Among 10 films with (101) faces, one with an ionisation energy of 7.7 eV is sought, within 0.2 eV. The ionisation energy comes from PBEsol runs in the unnamed code, one candidate after the other.

Earlier calculations give the mean nearest-neighbour distance of each candidate:

```json
[
  {"candidate": "Zr5Se2O8(101)", "crystal structure": "–", "film": "15 Å, Se at the surface", "mean nearest-neighbour distance (Å)": 2.18},
  {"candidate": "Sr3Al2O6(101)", "crystal structure": "I4/mmm", "film": "3.7 Å", "mean nearest-neighbour distance (Å)": 1.99},
  {"candidate": "ZrO2(101)", "crystal structure": "P4_2/nmc", "film": "8.8 Å", "mean nearest-neighbour distance (Å)": 2.07},
  {"candidate": "SiO2(101)", "crystal structure": "P4_12_12", "film": "12.3 Å", "mean nearest-neighbour distance (Å)": 1.62},
  {"candidate": "MgTaNbO6(101)", "crystal structure": "P-42_1m", "film": "8.4 Å", "mean nearest-neighbour distance (Å)": 1.90},
  {"candidate": "Ba3Lu2O6(101)", "crystal structure": "I4/mmm", "film": "4.2 Å", "mean nearest-neighbour distance (Å)": 2.22},
  {"candidate": "Zr5S2O8(101)", "crystal structure": "–", "film": "15 Å, S at the surface", "mean nearest-neighbour distance (Å)": 2.16},
  {"candidate": "Ge3S2O4(101)", "crystal structure": "–", "film": "7 Å, S at the surface", "mean nearest-neighbour distance (Å)": 1.95},
  {"candidate": "GeO2(101)", "crystal structure": "rutile", "film": "4.8 Å", "mean nearest-neighbour distance (Å)": 1.75},
  {"candidate": "LiCuS(101)", "crystal structure": "P4_2/mmc", "film": "9.5 Å", "mean nearest-neighbour distance (Å)": 2.32}
]
```

The choice is guided by earlier results for films with (101) faces: where the mean nearest-neighbour distance is larger, the ionisation energy is mostly lower. Starting with SiO2(101) gives 8.3 eV. Since the value is too high, GeO2(101) is tried next for its larger mean nearest-neighbour distance of 1.75 Å. It gives 8.3 eV. The last result is too high. A larger mean nearest-neighbour distance points to MgTaNbO6(101) (1.90 Å), which gives 7.7 eV. A match. Search finished after three runs.